Out of 9 crystals of two elements, we wanted the one whose electronic permittivity is 2.8, give or take 0.1. Each candidate was calculated in turn with r2SCAN, using the unnamed code. We already have the minimum direct gap of each candidate from previous calculations. They are:

```
candidate          minimum direct gap (eV)
AgBr (rock salt)                       3.2
BeO (zinc blende)                      8.5
Sc2O3 (C2/m)                           4.5
LiCl (rock salt)                       7.3
ZrO2 (Pbca)                            4.4
TiO2 (P4_2/nmc)                        3.0
BeS (zinc blende)                      6.2
HfSe2 (I-42d)                          2.5
HgF2 (fluorite)                        1.5
```

Among crystals of two elements, a larger minimum direct gap has mostly gone with a lower electronic permittivity in earlier results. I used that to guide the choice. I started with Sc2O3, which gives 4.3. This is more than the target, which points toward a larger minimum direct gap. LiCl, with 7.3 eV, gives 2.8. This is close enough to the target of 2.8, so the search ends here, after two runs.